Using revPBE+D3(BJ) in CP2K 2026.2, we calculate the formation energy of 9 crystals that contain lead one after the other until one reaches -1.46 eV/atom within 0.07 eV/atom.

The following table gives, for every candidate, the mean nearest-neighbour distance known from earlier calculations.

```
candidate                   mean nearest-neighbour distance (Å)
Si3Ge2PbC2 (P3m1)                                          2.07
SnPbAsP (R3m)                                              2.59
KPbBr3 (cubic perovskite)                                  3.20
SnPbBiP (R3m)                                              2.67
InPbSe2 (P4/mmm)                                           2.98
SnPbAs2 (R3m)                                              2.66
GePbAs2 (R3m)                                              2.51
CsPbBr3 (cubic perovskite)                                 3.23
CdPbTeSe (P3m1)                                            2.80
```

The choice of the next candidate follows a trend seen in earlier results for crystals that contain lead: a larger mean nearest-neighbour distance mostly comes with a lower formation energy. The search starts with SnPbBiP. Its formation energy is 0.23 eV/atom. Too high a value calls for a larger mean nearest-neighbour distance. With 3.23 Å, CsPbBr3 fits, and its calculation yields -1.54 eV/atom. Drawing a straight line through the two latest results, we expect the target at a mean nearest-neighbour distance of roughly 3.20 Å. KPbBr3, with 3.20 Å, lies nearest among the rest. It yields -1.42 eV/atom. This is the crystal the search looks for, and the search ends after three runs.